Suppose we want the band gap of In2Ge2O7 (C2/m) to be 2.05 eV, within 0.02 eV. At which pressure does this happen? We find out through calculations with PBEsol, run in the unnamed plane-wave code. Only -2, 0, 0.7, 1.5, 3, 5, 7.5 and 10 GPa are available as settings for the runs, and any answer must be chosen from among them.

The first run is made at 0 GPa and gives a value of 1.99 eV. So far the result is too low. With only one point we do not know which way the setting should move, so a second run at 0.7 GPa follows, giving 2.04 eV. The result lies within the tolerance, which means the search is finished. Reaching 2.05 eV took two runs.